Target: a formation energy of -1.1067 eV/atom, within 0.1000 eV/atom. Candidates: 14 crystals that contain lanthanum. Method: MACE-MPA-0 in MACE, one candidate at a time. For each candidate, the mean nearest-neighbour distance is known from earlier calculations. The table shows these values.

| candidate | structure | mean nearest-neighbour distance (Å) |
|---|---|---|
| La2YGaO6 | R-3 | 2.121 |
| La2HfTe2N2 | P-6m2 | 2.579 |
| LaTaSi2O8 | I-4 | 1.758 |
| La2TeO6 | R-3 | 2.044 |
| La2LuAlO6 | Pm | 2.039 |
| LaScSb | I4/mmm | 3.159 |
| LaYGa2O6 | P3m1 | 2.174 |
| LaTeCl | Pnma | 3.117 |
| LaYSc2O6 | R32 | 2.135 |
| LaGd3O6 | P3m1 | 2.351 |
| La2TiZnO6 | R-3 | 2.068 |
| LaNiPd4 | Cmmm | 2.695 |
| LaBiTeO2 | I4mm | 2.584 |
| Sr2LaTaN4 | C2/m | 2.311 |

Among crystals that contain lanthanum, a larger mean nearest-neighbour distance mostly goes with a higher formation energy. Earlier results show this, and the search uses it. We start with LaYGa2O6. It gives -2.4828 eV/atom. Below the target, so we move to a larger mean nearest-neighbour distance. LaNiPd4 has 2.695 Å and gives -0.5395 eV/atom. A linear estimate from the last two results gives a mean nearest-neighbour distance of about 2.543 Å. The closest remaining candidate is La2HfTe2N2, at 2.579 Å. The result is -1.0510 eV/atom. This is the one that was looked for. The search stops after three runs.